This section determines the biaxial strain in the (100) plane at which TaW (Cmme) attains a volume per atom of 16.761 Å³, with a tolerance of 0.010 Å³. All runs use PET-OMAD-S in UPET. Calculations can be run only at the settings -1, -0.5, 0, +0.5 and +1 %.

We begin at 0 %. The result is 16.603 Å³.

The current value is too low. Since stretching a crystal usually gives it more volume, the setting should move accordingly. The next run uses +0.5 %. Its value is 16.678 Å³.

A linear estimate from the last two runs puts the target near +1.05 %. We run at +1 %, the closest available setting, and obtain 16.758 Å³.

With this result the target is met within the tolerance. In total the search took three runs.